Locating a crystal with a given minimum direct gap among films with (100) faces that contain oxygen

Here, 10 films with (100) faces that contain oxygen are candidates. One of them should have a minimum direct gap of 2.465 eV, within 0.100 eV. The candidates are calculated one by one with PBEsol, using VASP 6.6.1. Earlier work provides mean nearest-neighbour distance for each candidate, as listed in the following table.

```
candidate       crystal structure                    film  mean nearest-neighbour distance (Å)
GeO2(100)                  rutile                   6.6 Å                                1.848
HfO2(100)                  rutile                   7.2 Å                                1.996
PbO2(100)                  rutile                  12.5 Å                                2.155
MgZn2O3(100)               Cmc2_1                   4.9 Å                                1.892
GeSnO4(100)                  Cmmm                   9.7 Å                                1.910
Y2Si3N4O3(100)            P-42_1m                   3.8 Å                                1.779
HfSiO4(100)                P4/nbm                   7.5 Å                                1.742
SiGeN2O(100)                    –  10 Å, N at the surface                                1.684
TaAlO4(100)                  C2/m                  11.6 Å                                1.865
SiO2(100)                I4_1/amd                   7.0 Å                                1.701
```

The choice is guided by earlier results for films with (100) faces that contain oxygen. In these, a larger mean nearest-neighbour distance mostly went with a smaller minimum direct gap. The search begins with SiGeN2O(100). It gives 3.013 eV. The result is too high. A larger mean nearest-neighbour distance is therefore sought. SiO2(100) is chosen (1.701 Å), and it gives 4.569 eV. The result for SiO2(100) moved away from the target. This goes against the rule of thumb. So the mean nearest-neighbour distance is not all that counts. The search is continued. Being above the target, this result points to a larger mean nearest-neighbour distance. GeSnO4(100), with 1.910 Å, was therefore calculated next and gives 0.650 eV. A linear estimate points to a mean nearest-neighbour distance of about 1.813 Å. Among the remaining crystals, Y2Si3N4O3(100) is closest (1.779 Å). For it, 2.637 eV is found. This is too high. So a crystal with a larger mean nearest-neighbour distance is taken next: GeO2(100), with 1.848 Å. It gives 2.410 eV. This crystal is accordingly the one looked for, and no further crystals are examined.